Identifying a crystal with a prescribed minimum direct gap among crystals that contain indium

The goal was to identify which of 13 crystals that contain indium has a minimum direct gap of 0.663 eV to within 0.100 eV. For this purpose, the minimum direct gap was calculated with r2SCAN in VASP 6.6.1, one candidate after another. Values of the volume per atom for all candidates are available from earlier calculations and are listed below.

| candidate | structure | volume per atom (Å³) |
|---|---|---|
| InAgS2 | P-4m2 | 24.525 |
| YInSi2O7 | C2 | 12.480 |
| Al3In2BN6 | Cm | 11.087 |
| Al2In5As5P2 | R3m | 26.035 |
| GaIn3Cd2O8 | R-3m | 13.358 |
| ScAlIn2N4 | P2/m | 11.309 |
| Sc2GaInN4 | P-42m | 13.991 |
| Li2ScInS4 | P222_1 | 22.845 |
| In2AsP | P-4m2 | 27.080 |
| Na2InH4IO4 | P4/nmm | 14.304 |
| In2O3 | Pnma | 11.889 |
| InCuO2 | P6_3/mmc | 13.757 |
| AlIn4As5 | R3m | 27.315 |

Earlier results for crystals that contain indium link a larger volume per atom to a smaller minimum direct gap in most cases, and this tendency served as a guide in choosing among them. The search started with AlIn4As5, whose minimum direct gap comes out as 0.414 eV. This is below the target, so we turned to a crystal with a smaller volume per atom, namely Al2In5As5P2 (26.035 Å³), which gives 0.694 eV. This crystal is therefore the one sought, and the search ended after two runs.